Among 12 crystals that contain sodium, one with a formation energy of -1.02 eV/atom, within 0.09 eV/atom, is sought. Calculations use PBE in VASP, one candidate per run.

Known mean nearest-neighbour distances of the candidates, from earlier calculations, are as follows.

```
candidate      structure  mean nearest-neighbour distance (Å)
Ba6NaSc            P-6m2                               4.1382
Na3Bi           P6_3/mmc                               3.1975
NaAuHg             P-6m2                               2.9867
Na2AgSb             Cmcm                               2.9633
NaV2S4              P2/m                               2.4435
Na2PtAs2            Cmcm                               2.7507
Na2SrSnO4          P-6m2                               2.1897
NaBe2BO3F2           R32                               1.5930
CsNaTa2O6         P4/mmm                               2.1759
Na2LiSbO4          P-6m2                               2.0865
Na4B2O5             C2/c                               1.7370
KNaO        half-Heusler                               2.6458
```

Earlier results for crystals that contain sodium show that a larger mean nearest-neighbour distance mostly goes with a higher formation energy. This guides the choice among crystals that contain sodium.

First run: Na2AgSb, giving -0.37 eV/atom.

The result is above the target, so the next candidate has a smaller mean nearest-neighbour distance: NaV2S4, at 2.4435 Å. It gives -0.98 eV/atom.

This crystal meets the target of -1.02 eV/atom within tolerance. The search ends after two runs.